Among 16 crystals that contain aluminium, a crystal with a minimum direct gap of 4.275 eV ± 0.100 eV is sought. Candidates are calculated one by one with r2SCAN+D4 in VASP. Values of the mean nearest-neighbour distance from earlier calculations are given for each candidate in the table below.

| candidate | mean nearest-neighbour distance (Å) |
|---|---|
| Al5GaAs5P (Cm) | 2.4208 |
| AlInP2 (P3m1) | 2.4071 |
| Al2GaInSb4 (P-4m2) | 2.6850 |
| AlN (wurtzite) | 1.8821 |
| Al2AsP (R3m) | 2.3848 |
| Zn2Al3GaO8 (R-3m) | 1.9205 |
| LaAlO3 (Imma) | 2.0145 |
| Al2GaAs2P (Imm2) | 2.3898 |
| AlGa3As3P (Amm2) | 2.4022 |
| Al5InAs5P (Cm) | 2.4418 |
| Al2Ga3P5 (R3m) | 2.3543 |
| Al2SbAs (P3m1) | 2.5136 |
| AlInP2 (Pmn2_1) | 2.3987 |
| GaAlP2 (P3m1) | 2.3550 |
| Al5SbAs5P (Cm) | 2.4441 |
| InAlN2 (Pmn2_1) | 1.9404 |

Among crystals that contain aluminium, a larger mean nearest-neighbour distance mostly goes with a smaller minimum direct gap, according to earlier results. The choice of the next candidate follows this trend.

The search begins with Al2Ga3P5, for which the calculated minimum direct gap is 2.286 eV. The result is too low. LaAlO3, with a smaller mean nearest-neighbour distance of 2.0145 Å, follows and gives 4.317 eV. This meets the target within the tolerance, and the search among the crystals ends here.